**Tuning the minimum optical phonon frequency of NbN (WC type) by biaxial strain in the (0001) plane**

At what biaxial strain in the (0001) plane is the minimum optical phonon frequency of NbN (WC type) equal to 498.6 cm⁻¹, within 0.5 cm⁻¹? PET-MAD-S 1.6 calculations in UPET give the answer. Calculations can be done at -0.5, 0, +0.5 and +1 % and at no other setting.

Starting at +0.5 % gives 495.2 cm⁻¹.

Too low. One point gives no direction, so the next run is at +1 %, with 493.1 cm⁻¹.

By a straight line through the last two points, the target lies at about -0.31 %. -0.5 % is the nearest setting and gives 502.9 cm⁻¹.

A straight line through the two latest runs points to about +0.16 %. The run at 0 %, closest to it, gives 498.6 cm⁻¹.

The result lies within the tolerance, so no further run is needed.